**Screening crystals that contain germanium for a target minimum direct gap**

Among 13 crystals that contain germanium, we searched for one with a minimum direct gap of 3.511 eV, within 0.100 eV, calculating one candidate at a time with VASP at the LAK level. From earlier calculations, the mean nearest-neighbour distance is available for all candidates. These values are listed below.

```
candidate         structure  mean nearest-neighbour distance (Å)
SiGeSn2O8              Imm2                               1.8618
GeO2                   Pbcn                               1.8763
GeSn2N4              P2_1/m                               1.9383
MgGeO3                   Cm                               1.8415
GeCO4                 F-43m                               1.4303
ZrHfGe2O6              Pmm2                               2.0499
Cs3AuGe4               Pmmn                               3.0075
GeSnO3     cubic perovskite                               2.1942
SiGe2                 P-3m1                               2.4258
Ti3GeO8                  P2                               1.9036
SiGeO4                 Cmmm                               1.8086
GeSe2                 I-42d                               2.3953
Si2GeSnO8              Cmm2                               1.8168
```

Earlier results for crystals that contain germanium show that those with a larger mean nearest-neighbour distance mostly have a smaller minimum direct gap. This guides the choice among the candidates.

The first candidate is GeSn2N4, with a calculated minimum direct gap of 1.115 eV. As the result is too low, GeCO4 was taken next because of its smaller mean nearest-neighbour distance, 1.4303 Å, and it gives 4.019 eV. As the result is too high, SiGeO4 was taken next because of its larger mean nearest-neighbour distance, 1.8086 Å, and it gives 4.241 eV. This result for SiGeO4 goes against the rule of thumb, moving away from the target, and so the mean nearest-neighbour distance cannot be all that matters. Being too high, this led us to a candidate with a larger mean nearest-neighbour distance, namely Ti3GeO8 (1.9036 Å), for which the calculation gives 2.895 eV. A linear estimate from the last two results places the target near a mean nearest-neighbour distance of 1.8601 Å. The closest remaining candidate is SiGeSn2O8, with 1.8618 Å. It gives 2.708 eV. The result for SiGeSn2O8 runs counter to the rule of thumb and lies further from the target, so the mean nearest-neighbour distance does not settle the matter by itself. Being too low, this led us to a candidate with a smaller mean nearest-neighbour distance, namely Si2GeSnO8 (1.8168 Å), for which the calculation gives 3.502 eV. As this value agrees with 3.511 eV within the tolerance, this is the crystal sought, and the search ends here.